Find the biaxial strain in the (001) plane for which the density of NbNO (I4_1md) is 5.100 g/cm³, to within 0.008 g/cm³. The density comes from PET-MAD-S 1.6 calculations in UPET 0.3.1. The available settings are -1.5, 0, +1.5 and +3 %. There are no runs at any other setting.

The first calculation, at −1.5 %, yields 5.256 g/cm³. We know that stretching a crystal usually lowers its density. With the current value too high, that points to 0 %, and the run there gives 5.205 g/cm³.

A linear estimate from the last two runs gives about +3.1 %. The closest available setting is +3 %, and it gives 5.101 g/cm³. That meets the target of 5.100 g/cm³ within the tolerance, which ends the search.

Written out in one place, the runs above in the order they were made:

```
strain (%)  density (g/cm³)
−1.5                  5.256
0                     5.205
3                     5.101
```